# A target formation energy among crystals that contain germanium

One candidate at a time, the formation energy of 11 crystals that contain germanium is calculated with SevenNet-0 in SevenNet until one comes to -1.524 eV/atom within 0.100 eV/atom.

Earlier calculations give the following volume per atom for each candidate.

```
candidate	volume per atom (Å³)
Zr2GeO6 (P-3m1)	10.75
SiGeO4 (I-4)	16.05
Ge4Te2SeS (C2/m)	24.35
TaSi5Ge3C3 (Cm)	15.18
HfSi2GeO8 (Pmmm)	9.66
Zn3In2GeO8 (Cm)	12.28
SrZn2Ge2 (I4/mmm)	21.07
Ni6Pd2SiGe7 (Pm)	14.18
GeSn (wurtzite)	30.01
GeSn (zinc blende)	30.00
GeO2 (C222_1)	16.94
```

The choice is guided by earlier results for crystals that contain germanium: where the volume per atom is larger, the formation energy is mostly higher too.

The search starts with Ni6Pd2SiGe7, which gives -0.364 eV/atom. Above target. Next is Zr2GeO6, whose volume per atom is smaller, at 10.75 Å³. It returns -2.541 eV/atom. Drawing a straight line through the last two points gives a volume per atom of roughly 12.35 Å³. Nearest among the rest is Zn3In2GeO8 (12.28 Å³), yielding -1.560 eV/atom. This crystal is the one sought, and the search ends.